Which of 14 crystals of space group P-3m1 has a maximum zone-centre phonon frequency without LO shift of 700.54 cm⁻¹ within 20.00 cm⁻¹? Candidates are calculated one at a time with PET-OMat-S in UPET.

Known volumes per atom of the candidates, from earlier calculations, are as follows.

| candidate | volume per atom (Å³) |
|---|---|
| In3Ag2 | 23.98 |
| Ga3Fe3Co4Ni2 | 11.80 |
| In4CoCu7 | 14.95 |
| NbCrSi4N6 | 9.18 |
| TlIr2Sn2 | 20.92 |
| Ba3Nb2ZnO9 | 14.35 |
| Al2PdSi2 | 17.36 |
| Nb2CN | 11.12 |
| InFe2Rh3 | 14.75 |
| Ta4V6GaSi | 14.98 |
| Sr3SeS2 | 28.99 |
| CuAuSb2 | 22.07 |
| Zr3Al2W3C4 | 13.96 |
| ZrTaAlC | 15.87 |

Within crystals of space group P-3m1, earlier results link a larger volume per atom to a lower maximum zone-centre phonon frequency without LO shift in most cases. The selection relies on this.

Starting with Zr3Al2W3C4, the calculated maximum zone-centre phonon frequency without LO shift is 662.77 cm⁻¹. The result is below the target, so the next candidate has a smaller volume per atom: Ga3Fe3Co4Ni2, at 11.80 Å³. It gives 257.56 cm⁻¹. The result for Ga3Fe3Co4Ni2 moved away from the target, contrary to the rule of thumb. The volume per atom is therefore not the only factor. The search continues. To raise the value, a crystal with a smaller volume per atom is taken: NbCrSi4N6, at 9.18 Å³. Its result is 714.49 cm⁻¹. This crystal satisfies the requirement, so no further candidates are checked. Total: three runs.